# Finding a target band gap in crystals that contain oxygen

We search 12 crystals that contain oxygen for one with a band gap of 4.8 eV, within 0.2 eV. Each candidate is calculated separately with PBEsol+D3(BJ) in SIESTA. Earlier calculations provide the following values of mean nearest-neighbour distance for the candidates.

| candidate | mean nearest-neighbour distance (Å) |
|---|---|
| Ca3AsPO8 (R3m) | 1.78 |
| MgGeO3 (C2/c) | 1.81 |
| SrCa2P2O8 (R-3m) | 1.74 |
| Lu2Si2O7 (C2/m) | 1.74 |
| ZnSnO3 (R32) | 2.03 |
| SiO2 (P3_121) | 1.63 |
| KCdCO3F (P-6m2) | 1.76 |
| MgCO3 (R-3c) | 1.46 |
| NaCdCO3F (P-6m2) | 1.73 |
| LuAlGa2O6 (Cm) | 1.86 |
| SiGe2PbN4O2 (P1) | 1.78 |
| SrBiSbO6 (P312) | 2.10 |

Earlier results show a trend for crystals that contain oxygen. A larger mean nearest-neighbour distance usually comes with a smaller band gap. We choose candidates with this in mind.

For KCdCO3F, the first candidate, the band gap is 2.1 eV.

Too low. Next is MgCO3, whose mean nearest-neighbour distance is smaller, at 1.46 Å. The result is 4.9 eV.

This crystal fits, and the search is done after two runs.